We ask at which biaxial strain in the (001) plane the volume per atom of Ba2TiSnO6 (P4/mmm) reaches 13.93 Å³, within 0.03 Å³, and answer with PET-MAD-S 1.6 calculations in UPET 0.3.1. Runs are available at -1.2, 0, +1.2 and +2.4 % and at no other setting.

We start at 0 % and obtain 13.45 Å³. With the value too low, the study turns to the side that the physics favours, because stretching a crystal usually gives it more volume. It runs +1.2 % and obtains 13.68 Å³.

The linear estimate from the last two runs points to about +2.5 %, so we run at +2.4 %, the closest available setting. It yields 13.91 Å³. The setting +2.4 % gives 13.91 Å³ and so meets the target. We stop after three runs.